# Finding the pressure that gives TiAl3CuPt (Amm2) a chosen lattice parameter a

For TiAl3CuPt (Amm2), we look for the pressure that gives a lattice parameter a of 3.8556 Å (within 0.0030 Å). Calculations with r2SCAN in VASP 6.6.1 will tell us. We can only run the calculation at a fixed set of settings. These are 0, 1.5, 3 and 6 GPa.

First try: 1.5 GPa. This gives 3.8914 Å. So far the value is too high. Since pressure usually shortens the lattice parameters, the search moves to 3 GPa. That run gives 3.8783 Å.

Fit a straight line to the last two points. The target falls at roughly 5.6 GPa. So we run at 6 GPa, the nearest setting. We get 3.8545 Å. This is within the tolerance, and the search ends. In total we made three runs.

The runs above are summarised below. Read the table from top to bottom to follow the order of work.

```json
[
  {"pressure (GPa)": 1.5, "a (Å)": 3.8914},
  {"pressure (GPa)": 3, "a (Å)": 3.8783},
  {"pressure (GPa)": 6, "a (Å)": 3.8545}
]
```